**Biaxial strain in the (11-20) plane as a route to a target volume per atom in ZnCdSeS (P3m1)**

This search looks for the biaxial strain in the (11-20) plane at which the volume per atom of ZnCdSeS (P3m1) equals 24.82 Å³, to within 0.07 Å³. All runs are done with PBE in CP2K. The search is limited to the settings -1.5, 0, +1.5 and +3 %, since runs are possible there and nowhere else.

The search starts at 0 %. The result is 25.00 Å³.

So far the result is too high. It is known that stretching a crystal usually gives it more volume. This points to -1.5 % as the next setting, which gives 24.63 Å³. The target of 24.82 Å³ falls between two neighbouring settings, -1.5 % and 0 %. Neither result is close enough. The closer of the two is 0 %, which gives 25.00 Å³. Drawing a straight line between the results, the target corresponds to about -0.7 %.